Finding the right maximum zone-centre phonon frequency without LO shift among crystals of space group P-4m2

Which of 16 crystals of space group P-4m2 had a maximum zone-centre phonon frequency without LO shift of 1437.2 cm⁻¹, within 20.0 cm⁻¹? The maximum zone-centre phonon frequency without LO shift was calculated for one candidate at a time with PET-OMAD-S in UPET 0.3.1.

For each candidate, the volume per atom was known from previous calculations. These values are collected in the following table.

```
candidate,volume per atom (Å³)
GeSn3,31.65
YInAs2N4,12.87
Cs2Pb2Br3Cl3,38.05
NbAl2W5,15.48
LuNbO4,11.12
InBSb2,25.22
ZnCd2HgSe4,26.76
AlIn3As4,26.81
Ga3InSb2P6,23.83
AlIn3Sb4,33.11
InBP2,17.54
GaAl3As4,22.87
Zn2TeS,23.37
CuInS2,20.77
GaInAs2,25.43
Ni2HN,7.98
```

Earlier results for crystals of space group P-4m2 showed that those with a larger volume per atom mostly had a lower maximum zone-centre phonon frequency without LO shift, and this guided the choice. The search began with Ga3InSb2P6, which gave 369.1 cm⁻¹. Too low, and the search moved to a smaller volume per atom, choosing Ni2HN (7.98 Å³), which gave 1439.7 cm⁻¹. That was close enough to 1437.2 cm⁻¹, so this crystal was the one the search had been looking for. It took two runs.